At which shear strain between [110] and [001] does AlSb (zinc blende) have a band gap of 1.065 eV? A deviation of up to 0.006 eV is accepted. The search uses PBEsol calculations run in GPAW 26.7.0. Only the settings 0, +0.75, +1.5 and +2.25 % are available for runs.

A first run at 0 % gives 1.141 eV.
The first run used a setting at one end of the range. Its result was too high. Only settings on one side now remain. The next run uses +0.75 %. It gives 1.108 eV.
The last two results define a straight line. It meets the target near +1.73 %. The next run is at +1.5 %, the nearest available setting, and gives 1.066 eV.
This lies within the tolerance. The search ends after three runs.